For Zr3HfO8 (P-42m), the aim is to find the biaxial strain in the (001) plane at which the minimum optical phonon frequency comes to 66.8 cm⁻¹ within 6.0 cm⁻¹. Calculations with PBEsol, carried out in VASP 6.6.1, settle the matter. Only the settings -1, 0, +1 and +2 % are open to calculation, which means that the value in question has to be located within this fixed set.

The first run, at 0 %, gives 98.5 cm⁻¹. The result exceeds the target. With only one run it is not yet known which way the setting should change, so a second run follows at +1 %, and it yields 81.1 cm⁻¹.

On a linear estimate based on the last two runs the target lies at roughly +1.8 %. Of the settings available, +2 % comes closest, and there the result is 50.1 cm⁻¹. With +1 % and +2 % adjacent among the available settings and their results lying on opposite sides of 66.8 cm⁻¹, no setting remains that could satisfy the tolerance. The nearest result, 81.1 cm⁻¹, comes from +1 %. A linear estimate between the two suggests that the target would be met at about +1.5 %.